Target: a density of states near the Fermi level of 0.43 states/eV per atom (tolerance 0.04 states/eV per atom) among 14 films that contain hafnium. I run PBEsol in the unnamed code on one candidate after another.

For each candidate the mean nearest-neighbour distance is already known from earlier calculations, as follows.

| candidate | crystal structure | film | mean nearest-neighbour distance (Å) |
|---|---|---|---|
| HfTi(010) | Cm | 9.2 Å | 2.83 |
| HfTiSi2(100) | Pmn2_1 | 5.5 Å | 2.48 |
| Hf6C5(110) | C2/m | 9.3 Å | 2.17 |
| Hf2Ta3C5(010) | Immm | 6.8 Å | 2.18 |
| ZrHf(11-20) | WC type | 4.8 Å | 2.94 |
| Hf3TiC4(110) | P4/mmm | 9.1 Å | 2.20 |
| Hf5In4Sn6(0001) | – | 13 Å, In at the surface | 2.94 |
| HfTiGa2As2(100) | C2 | 6.7 Å | 2.64 |
| HfPtGe2(010) | Pmn2_1 | 11.5 Å | 2.60 |
| Th3HfNi4(100) | – | 14 Å, Hf at the surface | 2.66 |
| Hf2Ge2SbAs(100) | – | 8 Å, As at the surface | 2.72 |
| ZrHf3Ta2Si4(100) | – | 14 Å, Zr at the surface | 2.56 |
| Th3Hf2N5(001) | – | 13 Å, Hf at the surface | 2.29 |
| Hf2TaSi2(100) | P4/mbm | 10.2 Å | 2.57 |

In earlier results for films that contain hafnium, mean nearest-neighbour distances and densities of states near the Fermi level mostly rise together, a larger mean nearest-neighbour distance with a higher density of states near the Fermi level. That guides which candidate I try. Run 1 is HfTiSi2(100), giving 0.53 states/eV per atom. Too high, so next a crystal with a smaller mean nearest-neighbour distance: Th3Hf2N5(001), at 2.29 Å. It gives 0.43 states/eV per atom. This is the crystal I was looking for, and the search ends after two runs.